Searching crystals that contain niobium for a chosen Young's modulus

The goal here is to find, among 13 crystals that contain niobium, a crystal with a Young's modulus of 532.5 GPa, within 10.0 GPa. Each candidate is calculated separately with PET-OMat-S in UPET. From earlier calculations, the candidates have the following values of formation energy.

```json
[
  {"candidate": "TiNbAl2Co4 (P-4m2)", "formation energy (eV/atom)": -0.30},
  {"candidate": "NbMnGa2 (Pmn2_1)", "formation energy (eV/atom)": -0.14},
  {"candidate": "Nb4VN5 (C2/m)", "formation energy (eV/atom)": -0.93},
  {"candidate": "NbMo2Ge6 (C222)", "formation energy (eV/atom)": -0.17},
  {"candidate": "Nb4C3N (Pm-3m)", "formation energy (eV/atom)": -0.63},
  {"candidate": "NbReW2 (P4mm)", "formation energy (eV/atom)": -0.08},
  {"candidate": "TaNb2W3 (P1)", "formation energy (eV/atom)": -0.05},
  {"candidate": "TaNb5N6 (Amm2)", "formation energy (eV/atom)": -1.16},
  {"candidate": "Ti2Ta4NbVB8 (C2/m)", "formation energy (eV/atom)": -0.56},
  {"candidate": "NbSi4C5 (P3m1)", "formation energy (eV/atom)": -0.09},
  {"candidate": "Ta4Nb3C7 (R-3m)", "formation energy (eV/atom)": -0.59},
  {"candidate": "NbMnC (I-4m2)", "formation energy (eV/atom)": -0.08},
  {"candidate": "NbAl (Cmmm)", "formation energy (eV/atom)": -0.28}
]
```

We can narrow the search with a trend seen in earlier results for crystals that contain niobium: those with a higher formation energy mostly have a lower Young's modulus.

We begin with NbMnC. Its Young's modulus comes out as 143.6 GPa. That is too low. Moving to a lower formation energy, we take TaNb5N6, whose formation energy is -1.16 eV/atom. Its result is 526.0 GPa. That is close enough to 532.5 GPa, and the search among the crystals is complete.